Which of 10 crystals of two elements has a volume per atom of 15.46 Å³, within 0.60 Å³? Candidates are calculated one at a time with PBE0 in the unnamed plane-wave code. Each candidate is listed below with its known mean atomic mass.

```
candidate	structure	mean atomic mass (u)
ZrO2	Pca2_1	41.1
PbTe	rock salt	167.4
LiBr	rock salt	43.4
MgSe	wurtzite	51.6
TiAl	CsCl type	37.4
HgS	zinc blende	116.3
SiO2	I-42d	20.0
BN	P6_3/mmc	12.4
CdSe	rock salt	95.7
BaF2	fluorite	58.4
```

For crystals of two elements, earlier results indicate that the volume per atom is mostly larger when the mean atomic mass is higher. This rule guided the next choice.

The search begins with LiBr, which gives 20.56 Å³. The value exceeds the target. Next is BN, whose mean atomic mass is lower, at 12.4 u. The result is 8.97 Å³. From the last two results, a linear estimate gives roughly 29.8 u for the mean atomic mass. The candidate left that comes nearest is TiAl (37.4 u). It gives 15.74 Å³. With this result the search is complete: this crystal is the one required.